The aim is to find the strain along [110] under uniaxial stress at which Cu2HgSiTe4 (I-42m) has a volume per atom of 27.98 Å³, to within 0.02 Å³. Each trial setting is calculated with r2SCAN using VASP. Runs are available at -0.75, 0, +0.75 and +1.5 % and at no other settings.

The first run, at +0.75 %, gives 28.10 Å³. The value obtained so far is too high. Since stretching a crystal usually gives it more volume, the next run uses 0 %, which gives 28.01 Å³.

The result moved the right way but is still short of the target, so we go on to −0.75 %, which gives 27.93 Å³. Since −0.75 % and 0 % are neighbours among the available settings and the target of 27.98 Å³ lies between their results, there is nothing further to try. Neither result is within the tolerance. The nearer one belongs to 0 %, at 28.01 Å³. Interpolating linearly between them, the target would be met at roughly −0.28 %.